Given 13 crystals of space group P-6m2, we look for one whose Young's modulus equals 247.1 GPa within 10.0 GPa, calculating candidates one by one with PET-OMat-S in UPET. The table lists the volume per atom of every candidate, taken from earlier calculations.

```
candidate	volume per atom (Å³)
NdFeAgSi3	16.57
Fe2CoPd	12.61
Cr3Fe3Pb2	14.84
TiCo6Si3Ge3	12.33
HfW5N6	10.47
NiPtRu2	13.62
Cr4GaTlC2	12.30
Mn2TeSe	21.21
NbCrAlC	13.13
Mn6PtIr	11.74
LaCdGe	26.14
Cr5W2N7	8.87
Li2Y2MgSn	24.35
```

Among crystals of space group P-6m2, a larger volume per atom mostly goes with a lower Young's modulus, according to earlier results. The search uses this rule. A first calculation, for Mn2TeSe, yields a Young's modulus of 51.2 GPa. The result is below target, so a smaller volume per atom is called for. Cr4GaTlC2 has 12.30 Å³ and comes out at 202.8 GPa. From the last two results, a linear estimate gives a volume per atom of roughly 9.70 Å³. Among the candidates left, HfW5N6 is nearest with 10.47 Å³. The result is 361.3 GPa. A linear estimate based on the last two runs points to a volume per atom of about 11.79 Å³. Mn6PtIr, at 11.74 Å³, is the nearest remaining choice and gives 246.8 GPa. The result meets the target of 247.1 GPa, so this is the crystal that was looked for.